## Which pressure gives the mean nearest-neighbour distance we want for CdGeBr2O2 (Pmm2)

We want the pressure at which CdGeBr2O2 (Pmm2) has a mean nearest-neighbour distance of 2.182 Å, to within 0.002 Å. To find it we run PBE+D3(BJ) in Quantum ESPRESSO at several settings. Runs are possible only at 0, 1.5, 3 and 6 GPa.

A first calculation at 0 GPa yields 2.191 Å. The current result is too high. It helps to recall that pressure usually brings the atoms closer together. Following that, we moved to 1.5 GPa, with a result of 2.181 Å. The result lies within the tolerance, and we stop the search at this point. By interpolation between the runs, 2.182 Å exactly corresponds to about 1.35 GPa.